This section determines, by r2SCAN calculations in the unnamed plane-wave code, the biaxial strain in the (001) plane that brings the strain normal to the plane of SnS (Pnma) to 4.9 % within 0.4 %. Calculations are available only at the following settings: -3, -1.5, +1.5 and +3 %.

At +3 % the calculation yields -3.9 %.

It is known that a crystal that is stretched in a plane usually gets thinner across it. With the present value too low, the next run uses +1.5 % and gives -2.1 %.

A straight line through the two most recent runs puts the target at roughly -4.3 %. The next run uses -3 %, the closest possible setting, and yields 4.7 %.

The result lies within the tolerance, so the search ends here.